Locating the share of As replaced by P at which Al2SbAs (R3m) reached the desired lattice parameter a

The search concerned Al2SbAs (R3m): at which share of As replaced by P would its lattice parameter a be 7.0765 Å, within 0.0070 Å? It was carried out with PET-MAD-S 1.6+D3(BJ) in UPET. Calculations could be performed at 0, 33.3, 66.7 and 100 %, and at these settings alone.

The first run, at 0 %, gave 7.2130 Å. The first run used the extreme setting at one end of the available range, and its value was already too high. Only settings on one side of it could therefore bring the value down, and the next run used 66.7 %, which gave 7.1208 Å. A straight line through the two most recent runs met the target at roughly 99 %. Since 100 % was the nearest available setting, it was taken next. It gave 7.0759 Å. This result met the target of 7.0765 Å within the tolerance, which ended the search after three runs.

The complete record of runs, in the order in which they were made, is given in the following table.

```
share replaced (%)   a (Å)
0                   7.2130
66.7                7.1208
100                 7.0759
```